# Finding the biaxial strain in the (100) plane that gives ZrGeO4 (I4_1/a) a chosen in-plane stress

Target: an in-plane stress of −6.20 GPa for ZrGeO4 (I4_1/a), within 0.60 GPa. The setting to vary is the biaxial strain in the (100) plane. All runs use LDA in VASP. Only -1.6, -0.8, +0.8 and +1.6 % can be used. Other settings are not available for runs.

The opening run uses −0.8 %. It yields −3.21 GPa. The value so far is too high. It is known that more stretching needs more tensile stress. The next setting is therefore −1.6 %. It gives −6.59 GPa.

This is within the tolerance. The search ends. Between the runs, interpolation places exactly −6.20 GPa at roughly −1.508 %.